### Pressure needed for a chosen density in BiClO (P4/nmm)

At which pressure does the density of BiClO (P4/nmm) reach 8.184 g/cm³, within 0.030 g/cm³? We answer this with PBE+D3(BJ) calculations in CP2K. We can only run the calculations at 0, 2, 4 and 6 GPa.

A first calculation at 4 GPa returns 8.018 g/cm³.

The current value is too low, and pressure raises the density. We therefore try 6 GPa and get 8.186 g/cm³.

This meets the target: 6 GPa gives 8.186 g/cm³. The search took two runs.

For exactly 8.184 g/cm³, interpolation gives about 5.98 GPa.